Which pressure puts the volume per atom of SrHfSnPbO6 (Pmmm) at 13.61 Å³, within 0.05 Å³? Calculations with PBE in the unnamed plane-wave code settle it. Runs are only available at 0, 3, 6, 9 and 12 GPa.

Starting at 0 GPa: 14.14 Å³.

Since pressure lowers the volume per atom and the value so far is too high, 6 GPa is the next setting to try. It gives 13.64 Å³.

Close enough to 13.61 Å³, so that ends the search after two runs.